Selecting crystals that contain aluminium by bulk modulus

We calculate the bulk modulus of 10 crystals that contain aluminium one after the other with RPBE in SIESTA, until a value lies within 5.0 GPa of 116.0 GPa.

The table below lists the formation energy of every candidate, taken from earlier calculations.

```
candidate    structure  formation energy (eV/atom)
TiAlRu2        Heusler                     -0.7420
MgAlHC          P4/mmm                      0.1355
Al2SbAs          P-4m2                     -0.3364
AlSb       zinc blende                     -0.2193
ScAlO3             R3c                     -3.1046
Al4CoPt           I422                     -0.5087
Ba2NbAlO6        Fm-3m                     -2.8739
Al4NiPt           I422                     -0.5685
Sc3AlO6             R3                     -3.2271
AlGaInP3          P3m1                     -0.4071
```

For crystals that contain aluminium, earlier results indicate that the bulk modulus is mostly lower where the formation energy is higher. The choice of candidates follows this trend.

First, Al4NiPt is calculated. Its bulk modulus is 125.0 GPa. That is too high, so a crystal with a higher formation energy comes next: Al2SbAs, with a formation energy of -0.3364 eV/atom. It gives 53.7 GPa. From a straight line through the last two points, the target lies at a formation energy of about -0.5392 eV/atom, so Al4CoPt, the nearest remaining candidate at -0.5087 eV/atom, is next and gives 117.2 GPa. With this result the crystal in question is found, after three runs.